### The biaxial strain in the (0001) plane at which AlInP2 (R3m) attains a chosen density

We ask at which biaxial strain in the (0001) plane the density of AlInP2 (R3m) reaches 3.542 g/cm³, within 0.010 g/cm³, and answer this with PET-OMat-S calculations in UPET 0.3.1. Runs are available at -2, -1, 0, +1 and +2 % and at no other settings.

The first run, at 0 %, gives 3.596 g/cm³. The value so far is too high. Since stretching a crystal usually lowers its density, the next run moved to +1 %, which gave 3.543 g/cm³. That result lies within the tolerance, and no further runs were needed. The search took two runs in total.